# Band gap among crystals that contain gallium

This section looks for a band gap of 0.884 eV, to within 0.040 eV, among 9 crystals that contain gallium. The band gap of each candidate is computed separately with PBE+D3(BJ) in GPAW. The mean nearest-neighbour distance of each candidate, known from earlier calculations, is listed below.

| candidate | mean nearest-neighbour distance (Å) |
|---|---|
| Ga4Cu4Se5S3 (P3m1) | 2.3684 |
| NaGaSeS (P3m1) | 2.5385 |
| Li5GaTeN2 (P4/mmm) | 2.0861 |
| GaAs (zinc blende) | 2.4689 |
| GaSbTeSe2 (Pm) | 2.7403 |
| AlGaTeSe2 (R3m) | 2.5987 |
| GaBiAsP (Pmm2) | 2.5164 |
| AlGa3Sb2P2 (Amm2) | 2.4664 |
| AlGa3As2P2 (Cm) | 2.3998 |

For crystals that contain gallium, earlier results indicate that the band gap is mostly smaller where the mean nearest-neighbour distance is larger. The choice of candidates follows this. The search begins with GaSbTeSe2. Its band gap is 0.000 eV. This is too low, so a crystal with a smaller mean nearest-neighbour distance is next: AlGa3As2P2, with a mean nearest-neighbour distance of 2.3998 Å. It gives 1.240 eV. A straight line through the last two results puts the target at a mean nearest-neighbour distance of about 2.4976 Å. Of the remaining candidates, GaBiAsP comes nearest (2.5164 Å) and gives 0.000 eV. A linear estimate from the last two results places the target near a mean nearest-neighbour distance of 2.4333 Å. The closest remaining candidate is AlGa3Sb2P2, at 2.4664 Å, with 0.312 eV. The search produced no match. Its rule and the results obtained narrow the required mean nearest-neighbour distance to between 2.3998 Å and 2.4664 Å, and no candidate still untested lies in that range. Of the crystals computed, AlGa3As2P2 gave the closest value, 1.240 eV.